Tuning the uniaxial stress of Nb3WC2 (Cm) by strain along [001] under uniaxial stress

To find out which strain along [001] under uniaxial stress brought the uniaxial stress of Nb3WC2 (Cm) to −2.9 GPa (within 0.4 GPa), I did a series of calculations in VASP with PBEsol. Runs were possible at -1, -0.5, +0.5 and +1 % and at no other settings.

The starting point was −1 %, and the run there gave −4.0 GPa.

With the result too low, I used the fact that more stretching needs more tensile stress to pick the side of the next step. −0.5 % gave −2.0 GPa.

The search ended without a match. −2.9 GPa lay between the results for the neighbouring settings −1 % and −0.5 %, yet both missed it by more than the tolerance. I reported −0.5 %, which gave −2.0 GPa, as the closest. Linear interpolation between the two put the target at roughly −0.72 %.